The target is a band gap of 1.33 eV for Mg2ZnO3 (Immm), within 0.04 eV. The corresponding thickness of a film with (001) faces is located by a sequence of PBE calculations in GPAW. Calculations can be carried out only at 4.5, 9.1, 13.6 and 18.1 Å.

The initial run is made at 18.1 Å and yields 1.49 eV. The search began at an extreme of the available settings. The value obtained there was too high, which leaves only settings on one side. Of these, 13.6 Å is taken next and gives 1.44 eV. Since the last step moved towards the target without reaching it, the setting is advanced further, to 9.1 Å, where the value is 1.35 eV. This value meets the target of 1.33 eV within the tolerance, and no further run is needed.